# Searching films with (11-20) faces that contain phosphorus for a wanted electron affinity

This section looks for a crystal among 14 films with (11-20) faces that contain phosphorus whose electron affinity is 3.64 eV, give or take 0.06 eV. Candidates are calculated one by one with HSE06@PBE in GPAW. We used crystal structures relaxed earlier with r2SCAN.

The table below summarizes what earlier calculations give for the band gap of each candidate.

```
candidate	crystal structure	film	band gap (eV)
In3AsP2(11-20)	P3m1	8.4 Å	1.701
Ga2AsP(11-20)	R3m	5.9 Å	0.962
Al2AsP(11-20)	R3m	7.9 Å	2.000
Al2GaAsP2(11-20)	P3m1	5.9 Å	1.127
AlInSbP(11-20)	R3m	10.7 Å	1.392
AlP(11-20)	wurtzite	15.4 Å	2.648
Ba2PCl(11-20)	R-3m	6.9 Å	1.226
InP(11-20)	wurtzite	8.3 Å	2.114
Al2GaAs2P(11-20)	P3m1	5.9 Å	1.094
Al2SbP(11-20)	P3m1	6.1 Å	1.197
Cd2PI(11-20)	P3m1	8.7 Å	2.064
AlInAsP(11-20)	P3m1	8.2 Å	2.377
GaP(11-20)	wurtzite	5.7 Å	1.814
Mg2PCl(11-20)	P-6m2	13.4 Å	2.325
```

Looking at earlier results for films with (11-20) faces that contain phosphorus, a larger band gap usually comes with a smaller electron affinity. The search makes use of this.

We begin with Mg2PCl(11-20), whose electron affinity comes out as 3.12 eV.

Too low, so a smaller band gap is called for. The next choice is Al2AsP(11-20), at 2.000 eV, and it yields 3.95 eV.

The last two results, joined by a straight line, suggest a band gap of about 2.121 eV. The closest remaining match is InP(11-20), with 2.114 eV, giving 3.65 eV.

This crystal fits the target of 3.64 eV, which ends the search.